At what strain along [110] under uniaxial stress is the Debye temperature of ScAlN2 (P4/mmm) equal to 1004.04 K, within 0.50 K? We answer with PBEsol runs in Quantum ESPRESSO. The search is restricted to -1.5, -1, -0.5 and 0 %, since no other settings can be run.

At -0.5 %, the first run gives 1000.70 K.

The value is below the target, but one point gives no direction. A second run at -1.5 % gives 1006.98 K.

A linear estimate gives about -1.03 %. The nearest setting that can be run is -1 %. It gives 1003.96 K.

This matches 1004.04 K within the tolerance, which ends the search.